### Screening crystals of three elements for a target minimum direct gap

The aim was to identify, among 13 crystals of three elements, a crystal whose minimum direct gap is 1.652 eV to within 0.100 eV, with each candidate calculated in turn by TASK in GPAW. The crystal structures used in these calculations had previously been relaxed at the PBEsol level.

The mean atomic mass of each candidate, which was already known, is listed in the following table.

| candidate | structure | mean atomic mass (u) |
|---|---|---|
| KTaO3 | cubic perovskite | 53.61 |
| CdSnAs2 | I-42d | 95.24 |
| Na3SbSe4 | I-43m | 63.33 |
| MgZn2S3 | P3m1 | 41.87 |
| Sr2ZnN2 | I4/mmm | 53.73 |
| Al7InN8 | P3m1 | 25.98 |
| NaInO2 | R-3m | 42.45 |
| ZrNiSn | half-Heusler | 89.54 |
| Li8HfO6 | R-3 | 22.00 |
| Ba2PbO4 | I4/mmm | 77.98 |
| KZnAs | P6_3/mmc | 59.80 |
| AlGa2N3 | Immm | 34.74 |
| AlInP2 | P3m1 | 50.94 |

For crystals of three elements, earlier results indicate that the minimum direct gap is mostly smaller where the mean atomic mass is higher. We use this to guide the choice.

The search starts with Al7InN8, which yields a minimum direct gap of 2.304 eV. Being too high, this led us to a candidate with a higher mean atomic mass, namely AlGa2N3 (34.74 u), for which the calculation gives 2.802 eV. The value for AlGa2N3 departs further from the target, against the expected trend, so the mean atomic mass is evidently not the only factor. As the result is too high, AlInP2 was taken next because of its higher mean atomic mass, 50.94 u, and it gives 2.718 eV. With the result above the target, we turned to Na3SbSe4, whose mean atomic mass of 63.33 u is higher, and found 1.702 eV. With this result, the search has found the crystal it was looking for, after four runs.